## Determining the biaxial strain in the (0001) plane needed for a given Fermi velocity of WN (WC type)

We wish to determine the biaxial strain in the (0001) plane that brings the Fermi velocity of WN (WC type) to 7.2 ×10⁵ m/s, to within 0.1 ×10⁵ m/s. The calculations are made in FLEUR MaX-R8.1 with WC. All structures had been relaxed beforehand, using LDA. It should be kept in mind that runs are possible at -1, 0, +1 and +2 % and at no other settings.

Our starting point is -1 %, which gives 7.6 ×10⁵ m/s. Since the first run sat at the edge of the available settings and its value was too high, the remaining settings all lie on one side. Of these, 0 % is tried next and gives 7.5 ×10⁵ m/s.

The change went the right way but fell short. A further step, to +2 %, yields 7.2 ×10⁵ m/s. The value agrees with the target of 7.2 ×10⁵ m/s within the tolerance, which concludes the search after three runs.